**Minimum direct gap as a selection criterion for crystals that contain oxygen**

Problem: from 12 crystals that contain oxygen, find a crystal with a minimum direct gap of 1.8 eV (tolerance 0.2 eV). The minimum direct gap is computed with PBE+D3 in GPAW for one candidate at a time. The structures were not relaxed with the method used here but were obtained earlier with PBEsol.

Known mean atomic masses of the candidates:

| candidate | mean atomic mass (u) |
|---|---|
| GaInO3 (R-3) | 46.5 |
| Si2N2O (Cmc2_1) | 20.0 |
| TlAsO4 (I-4) | 57.2 |
| CaZnC2O6 (R-3) | 22.5 |
| CdSnO3 (R-3) | 55.8 |
| BAsO4 (I-4) | 25.0 |
| Zn3CdO4 (Cm) | 46.6 |
| Cd2H2BrClO2 (P3m1) | 46.8 |
| SnO2 (P6_222) | 50.2 |
| SiO2 (P6_222) | 20.0 |
| Ge3N2O3 (Cmc2_1) | 36.7 |
| KZn2BCl2O3 (R32) | 33.3 |

For crystals that contain oxygen, earlier results suggest that a higher mean atomic mass usually comes with a smaller minimum direct gap, so the choice follows that trend.

We start with CaZnC2O6, which gives 5.0 eV. A candidate with a higher mean atomic mass should bring the value down. The next one is GaInO3, whose mean atomic mass is 46.5 u, and it gives 1.9 eV. This crystal is the one sought, and the search ends.